Which of 15 crystals that contain selenium has a minimum direct gap of 0.72 eV, within 0.09 eV? To find out, we calculate the minimum direct gap with WC in FLEUR MaX-R8.1 for one candidate after another. The crystal structures were relaxed beforehand with a different method, PBEsol. The table below gives the mean atomic mass of every candidate, which is known beforehand.

| candidate | mean atomic mass (u) |
|---|---|
| MgZnSe2 (P-4m2) | 61.91 |
| HgSe (P3_221) | 139.78 |
| La2Se3 (P-3m1) | 102.95 |
| Pb5Se2S3 (R-3m) | 129.01 |
| Mg3PbSe4 (P-43m) | 74.50 |
| KLaSe2 (R-3m) | 83.99 |
| Pb6Te3Se2S (C2/m) | 151.33 |
| Zn2SeS (P-4m2) | 60.45 |
| NbAu3Se4 (P-43m) | 124.96 |
| NaLaSe2 (R-3m) | 79.96 |
| RbLaSe2 (R-3m) | 95.58 |
| CdPb3Se4 (R-3m) | 131.24 |
| Pb2SeS (C2/m) | 131.36 |
| Pb4TeSe3 (C2/m) | 149.16 |
| SrPb3Se2S2 (R-3m) | 116.41 |

The choice is guided by what earlier results show for crystals that contain selenium: where the mean atomic mass is higher, the minimum direct gap is mostly smaller.

Starting with RbLaSe2, we obtain 2.48 eV. The value is too high, which points to a higher mean atomic mass. The next choice, Pb6Te3Se2S at 151.33 u, yields 0.41 eV. Drawing a straight line through the last two results, we expect the target near a mean atomic mass of 142.98 u. HgSe, with 139.78 u, is the nearest remaining candidate and gives 0.66 eV. So this is the crystal that was looked for, and no further candidates need to be checked.